Target: a band gap of 3.46 eV, within 0.10 eV, among 10 crystals of space group I-4 that contain oxygen. Each candidate is calculated with r2SCAN+rVV10 in VASP, one after the other. The crystal structures were relaxed beforehand with a different method, PBEsol. The table below gives the known mean atomic mass for every candidate.

```
candidate,mean atomic mass (u)
Hf2SiGeO8,48.8
BaSrZrTiO6,46.0
BaSrTiSnO6,48.8
YV2InO8,36.1
KAuRe2O8,61.4
ZrHfTi2O8,41.1
CuAuRe2O8,63.4
Al2AsPO8,24.0
SiGeSn2O8,38.8
LiGeBO4,22.1
```

The choice of candidate follows a trend from earlier results for crystals of space group I-4 that contain oxygen: where the mean atomic mass is higher, the band gap is mostly smaller.

The first run, for LiGeBO4, yields a band gap of 5.32 eV.

The result is too high, so the next candidate has a higher mean atomic mass: SiGeSn2O8, with 38.8 u. It gives 2.32 eV.

The linear estimate from the last two results is a mean atomic mass of about 32.5 u. The closest remaining candidate is YV2InO8, with 36.1 u. It gives 2.42 eV.

To raise the result, the search moves to a lower mean atomic mass, choosing Al2AsPO8 (24.0 u). Its result is 5.28 eV.

The search ends without a match. Based on the results so far and the rule that guided the search, the wanted crystal should have a mean atomic mass between 24.0 u and 36.1 u, but none of the untried candidates falls in this range. The closest result came from YV2InO8, with 2.42 eV.